Crystals of two elements: picking a crystal by its volume per atom

The search covers 12 crystals of two elements. The goal is a volume per atom of 12.9 Å³ within 0.5 Å³, calculated for each candidate in turn with PBE in VASP 6.6.1.

The table gives the mean atomic mass, already known, for every candidate.

| candidate | mean atomic mass (u) |
|---|---|
| AlCo (Pmmn) | 42.96 |
| PtTe2 (Pa-3) | 150.09 |
| PdBi (NiAs type) | 157.70 |
| BaGe3 (R-3m) | 88.81 |
| Ag2F (CdI2 type) | 78.25 |
| InNi3 (Cu3Au type) | 72.72 |
| RuGe (CsCl type) | 86.85 |
| CuBr (zinc blende) | 71.72 |
| ZnCu4 (P-6m2) | 63.91 |
| NbW6 (C2/m) | 170.85 |
| MnSn (P4/mmm) | 86.82 |
| Al7Co (Cmmm) | 30.98 |

The choice follows a trend from earlier results for crystals of two elements. Where the mean atomic mass is higher, the volume per atom is mostly larger as well. The first candidate is PdBi, and its volume per atom comes out as 23.3 Å³. The result lies above the target. You move to a lower mean atomic mass and pick ZnCu4 (63.91 u), which yields 12.4 Å³. That matches the target of 12.9 Å³, and the search ends after two runs.